Using SevenNet-0 in SevenNet 0.13.0, I calculate the maximum zone-centre phonon frequency without LO shift of one candidate at a time until one of 15 crystals that contain nickel reaches 179.2 cm⁻¹, within 20.0 cm⁻¹.

I do not need to calculate the mean atomic mass. It is known for all candidates and listed here.

```
candidate,structure,mean atomic mass (u)
CoNi,P4/mmm,59
MnCoNiPt,Pmmm,92
Ni2SeS,P3m1,57
NiRuGe2,P2_1,76
MnCoNi5Ir,Pmmm,75
In4Ni5Cu3,P3m1,79
Mn3Co2Ni,P-3m1,57
NiPt3Si4,Cmc2_1,95
MnNi6Pt,Fm-3m,75
NiAu2Sn3,R-3c,135
Ni4CuSn5,P4/m,89
FeNi3B4,Cm,34
Zr3Ni2PdSi3,P3m1,65
NiPd2IrGe2,P-4m2,102
Ni2Cu2N,P4/mmm,52
```

Earlier results for crystals that contain nickel show that those with a higher mean atomic mass mostly have a lower maximum zone-centre phonon frequency without LO shift. I use this to guide my choice.

First I calculate Ni2SeS, which gives 351.3 cm⁻¹. To bring the value down, I go to a crystal with a higher mean atomic mass: Ni4CuSn5 (89 u). It gives 139.3 cm⁻¹. Fitting a straight line through the two latest results, I estimate a mean atomic mass of about 83 u. No remaining crystal is closer than In4Ni5Cu3, with 79 u, which gives 188.3 cm⁻¹. This crystal meets the requirement, so no further candidates need to be checked.